Goal: find the number of layers that gives GaS (P-6m2) a band gap of 2.573 eV, to within 0.040 eV. Each run is an HSE06@PBE calculation in GPAW. Geometries were taken from an earlier relaxation with PBE+D3(BJ). The search is limited to 1, 2, 3 and 4 layers. Runs at other settings are not possible.

Starting at 1 layer yields 3.332 eV.

The first run used an end setting and gave a value that was too high. Only settings on one side remain. The next is 2 layers, which gives 2.816 eV.

Still short of the target. We go on to 4 layers, which gives 2.441 eV.

The results at 2 layers and 4 layers bracket the target. The run at 3 layers, in between, gives 2.564 eV.

That matches 2.573 eV within the tolerance, and the search is done.